# Search for a target lattice parameter b among crystals of space group Amm2

Which of 8 crystals of space group Amm2 has a lattice parameter b of 8.45 Å, within 0.07 Å? The lattice parameter b is calculated for one candidate at a time with PBEsol+D3 in GPAW. For each candidate the mean atomic mass is known beforehand:

| candidate | mean atomic mass (u) |
|---|---|
| AlB3As4 | 44.9 |
| AlB3N4 | 14.4 |
| AlB3P4 | 22.9 |
| SiGe6Pb | 83.9 |
| Al4Sb3As | 68.5 |
| AlB3Sb4 | 68.3 |
| Al2Ga2AsP3 | 45.2 |
| Ga4Sb3As | 89.9 |

Among crystals of space group Amm2, a higher mean atomic mass has mostly gone with a larger lattice parameter b in earlier results. The choice of candidates follows this rule.

For AlB3As4, the first candidate, the lattice parameter b comes out as 7.11 Å. To raise the result, SiGe6Pb, with a higher mean atomic mass of 83.9 u, is calculated next: 8.19 Å. Since the value is too low, Ga4Sb3As follows, with its higher mean atomic mass of 89.9 u. The result is 8.46 Å. It is thus the crystal sought, found after three runs.